The aim is to find, among 9 crystals with the cubic perovskite structure, one with a longitudinal speed of sound of 3.15 km/s, within 0.20 km/s. Candidates are calculated one after the other with rev-vdW-DF2 in CP2K 2026.2. From earlier calculations, the volume per atom is known for each candidate. The values are:

| candidate | volume per atom (Å³) |
|---|---|
| BaGeO3 | 12.77 |
| CsCdBr3 | 34.34 |
| SrGeO3 | 11.57 |
| RbCdBr3 | 33.68 |
| SrZrO3 | 14.49 |
| SrSnO3 | 14.00 |
| CaGeO3 | 10.88 |
| SrHfO3 | 13.88 |
| SrTaO3 | 13.09 |

For crystals with the cubic perovskite structure, earlier results link a larger volume per atom to a lower longitudinal speed of sound in most cases. Candidates are chosen with this in mind.

Run 1: SrHfO3, with a longitudinal speed of sound of 6.42 km/s. The result exceeds the target. Next comes CsCdBr3, whose volume per atom is larger at 34.34 Å³. Result: 3.17 km/s. The search ends with this crystal.